Selection of crystals of space group Pm by density

The search seeks, among 12 crystals of space group Pm, one with a density of 3.220 g/cm³ to within 0.200 g/cm³, calculating each candidate in turn with PET-OMat-S+D3(BJ) in UPET. Each candidate's mean atomic mass, known in advance, is given below.

| candidate | mean atomic mass (u) |
|---|---|
| Sb4Te2SeS3 | 91.7 |
| InBi2SbTe6 | 142.0 |
| Sb4Te5S | 115.7 |
| MnCdCu4Si2Se8 | 69.3 |
| BaTi2PbO6 | 53.6 |
| InSb3Te3Se3 | 110.0 |
| GeSn2N4 | 52.3 |
| ScAl2GaP4 | 36.6 |
| Mg3HgSe4 | 73.7 |
| Sr2Al3InS8 | 44.8 |
| BiSbTe2Se | 133.0 |
| Cd3Hg3Te4S2 | 126.1 |

Among crystals of space group Pm, a higher mean atomic mass has mostly gone with a higher density in earlier results. The choice of candidates follows this rule.

BaTi2PbO6 is taken first and gives 6.928 g/cm³.

To lower the result, ScAl2GaP4, with a lower mean atomic mass of 36.6 u, is calculated next: 2.837 g/cm³.

A straight line through the last two results puts the target at a mean atomic mass of about 38.2 u. Of those left, Sr2Al3InS8 comes nearest (44.8 u) and gives 3.166 g/cm³.

The search ends with Sr2Al3InS8, whose value of 3.166 g/cm³ meets the target.